Which of 9 crystals of space group Amm2 has a volume per atom of 15.7 Å³, to within 0.2 Å³? We calculate the volume per atom one candidate at a time with PBEsol in VASP 6.6.1.

Below, each candidate is shown with its mean atomic mass, which is known beforehand.

```
candidate    mean atomic mass (u)
HfTaSi4                      78.6
Hf2NbMoO8                    56.2
In2W2PC                     106.7
SnPbO3                       74.8
Y2Re4SiGeC2                 104.7
La2InSi                     105.2
TaW2MoC4                     86.6
Al2Co3Ni                     48.2
BaSrRu2O6                    52.3
```

The choice is guided by a trend seen in earlier results for crystals of space group Amm2: a higher mean atomic mass mostly means a larger volume per atom. The search begins with In2W2PC. Its calculated volume per atom is 16.6 Å³. The result is above the target. Next is Y2Re4SiGeC2, with a lower mean atomic mass of 104.7 u, which gives 15.6 Å³. The search ends here, since this crystal is the one sought.